We search for the strain along [1-100] under uniaxial stress that gives PbSb2O6 (P-31m) a band gap of 2.99 eV within 0.01 eV. The band gap is calculated with HSE06@PBE in GPAW. Structure relaxation had been done separately with PBEsol. Only the settings -0.75, 0, +0.75 and +1.5 % are available for calculation.

A first calculation at 0 % gives 3.06 eV.

The value lies too high. To find which way to go, the next run is at +1.5 %, and it gives 2.99 eV.

The deviation from 2.99 eV is within the tolerance. In total, the search took two runs.